Screening crystals of space group Cm for a specified maximum zone-centre phonon frequency without LO shift

Calculations with PET-MAD-S 1.6 in UPET 0.3.1 are used to find, among 13 crystals of space group Cm, one whose maximum zone-centre phonon frequency without LO shift equals 955.03 cm⁻¹ within 20.00 cm⁻¹. One candidate is calculated at a time.

The volume per atom of each candidate is known from earlier calculations and is listed below.

```
candidate    volume per atom (Å³)
Ge2BiSbTe5                  32.80
Be3Cd4Te6Se                 28.31
Ga4SbAsP2                   22.89
TaWCN                       10.71
LaAl2GaSb4                  30.74
NbVWO8                      13.41
Pt2TeSe2S                   22.64
MgGe2SnN4                   13.33
Nb6AsP5                     16.24
Al2Ga4Sb3N3                 18.30
Zn10TeSe8S                  22.93
YAl4GaN6                    11.71
SrHfAs6                     22.62
```

For crystals of space group Cm, earlier results indicate that volume per atom and maximum zone-centre phonon frequency without LO shift mostly move in opposite directions. Candidates with a larger volume per atom are therefore expected to have a lower maximum zone-centre phonon frequency without LO shift. The first candidate is LaAl2GaSb4, with a maximum zone-centre phonon frequency without LO shift of 307.22 cm⁻¹. This result is too low. A crystal with a smaller volume per atom is therefore next. This is NbVWO8, with a volume per atom of 13.41 Å³. It gives 964.23 cm⁻¹. With this result the target of 955.03 cm⁻¹ is met within the tolerance, and this crystal is therefore the answer.